Among 10 crystals that contain silver, we look for one with a maximum zone-centre phonon frequency without LO shift of 163 cm⁻¹, within 20 cm⁻¹. The maximum zone-centre phonon frequency without LO shift is calculated with PET-OMat-S using UPET 0.3.1, for one candidate after another.

The mean atomic mass is already known for every candidate and is listed in the table below.

<table>
<tr><th>candidate</th><th>structure</th><th>mean atomic mass (u)</th></tr>
<tr><td>MnFeAgO4</td><td>Imma</td><td>40.38</td></tr>
<tr><td>AgAu4Sb</td><td>P-6m2</td><td>169.59</td></tr>
<tr><td>ScHf2AgO6</td><td>I-42m</td><td>60.58</td></tr>
<tr><td>Ni3Ag2Sn2</td><td>C2/m</td><td>89.89</td></tr>
<tr><td>AgInTe2</td><td>I-42d</td><td>119.47</td></tr>
<tr><td>NiCuAg</td><td>P3m1</td><td>76.70</td></tr>
<tr><td>Al3Cu3Ag2</td><td>C2/m</td><td>60.92</td></tr>
<tr><td>MgZrTlAg</td><td>F-43m</td><td>106.94</td></tr>
<tr><td>Al3Cu2Ag</td><td>Fmm2</td><td>52.65</td></tr>
<tr><td>Co2Ag3PdSn2</td><td>Pm</td><td>98.16</td></tr>
</table>

Among crystals that contain silver, earlier results show a general pattern: where the mean atomic mass is higher, the maximum zone-centre phonon frequency without LO shift is mostly lower. This helps guide the search.

1. The first candidate is NiCuAg, with a maximum zone-centre phonon frequency without LO shift of 245 cm⁻¹.
2. This is too high, so a crystal with a higher mean atomic mass comes next: Co2Ag3PdSn2, with 98.16 u. It gives 191 cm⁻¹.
3. A linear estimate from the two most recent results suggests a mean atomic mass of roughly 109.29 u. The closest candidate left is MgZrTlAg, at 106.94 u, which yields 194 cm⁻¹.
4. The rule of thumb does not hold for MgZrTlAg, whose result lies further from the target. Clearly more than the mean atomic mass counts here, and we continue. Because the result is too high, we move to a higher mean atomic mass and choose AgInTe2 (119.47 u). Its result is 153 cm⁻¹.

Since the result lies within the tolerance of the target, this is the crystal we were searching for.